Our goal is a minimum direct gap of 1.637 eV for Sc4AlInN6 (C2/m), within 0.005 eV, and the setting we can change is the strain along [010] under uniaxial stress. We find it by running PBEsol calculations in GPAW. It helps to know from the start that runs are possible only at -1, -0.5, 0, +0.5 and +1 % and at no setting in between.

Our first calculation is at 0 %, and the result is 1.611 eV. The value is below the target. With only one result, we do not yet know which direction raises it, so we try +1 % next and get 1.559 eV. The last two runs define a straight line, and that line reaches the target near -0.50 %. The closest setting on offer is -0.5 %. It gives 1.637 eV. We have reached 1.637 eV within the tolerance, and the search ends here.